Determination of the share of Cd replaced by Ag at which SrCd2AsP (P4mm) attains a specified lattice parameter c

Calculations with r2SCAN in the unnamed code are used to establish the share of Cd replaced by Ag that gives SrCd2AsP (P4mm) a lattice parameter c of 7.196 Å, to within 0.004 Å. The available settings are restricted to 0, 8.33, 12.5 and 25 %.

A first calculation is made at 8.33 %, with the result 7.174 Å. As the result is too low and a single run does not indicate the direction, a second calculation is performed at 0 %, yielding 7.159 Å. A straight line through the last two runs reaches the target at about 20.5 %. The nearest available setting, 25 %, gives 7.242 Å. On a straight line through the last two results the target lies near 11.1 %. This is approximated by 12.5 %, which gives 7.195 Å. The result agrees with the target, 7.196 Å, to within the tolerance. The search is therefore stopped.

The following table lists every run mentioned in the preceding text, in the sequence in which the runs were made.

| share replaced (%) | c (Å) |
|---|---|
| 8.33 | 7.174 |
| 0 | 7.159 |
| 25 | 7.242 |
| 12.5 | 7.195 |